### Selecting from crystals that contain magnesium on the basis of band gap

Here 12 crystals that contain magnesium are searched for a band gap of 1.8 eV, within 0.1 eV, with one candidate at a time calculated by PBE in Quantum ESPRESSO 7.5.

Values of the formation energy for all candidates are available from earlier calculations and appear below.

```
candidate	structure	formation energy (eV/atom)
MgZrTa2O8	Cm	-2.8822
MgCd4O5	R3m	-1.2750
Mg2ZnSi3N6	P31m	-0.7094
MgAl	R-3m	0.0242
MgSiSb2	Pna2_1	-0.0433
MgZnSnO4	Pmc2_1	-1.8320
Mg14ZnGa	Amm2	-0.0202
Mg7Te2Se2S3	Imm2	-1.1929
MgPbS2	R3m	-0.8739
MgTe	wurtzite	-0.8796
MgMnTe2	Pmn2_1	-0.4831
Mg2WMoO8	C2	-2.3250
```

The choice is guided by earlier results for crystals that contain magnesium: in these, a higher formation energy mostly comes with a smaller band gap. First comes Mg2ZnSi3N6, with a band gap of 1.2 eV. Too low a result calls for a lower formation energy, and Mg7Te2Se2S3, with −1.1929 eV/atom, gives 1.9 eV. The crystal thus meets the target within the tolerance, and the search ended.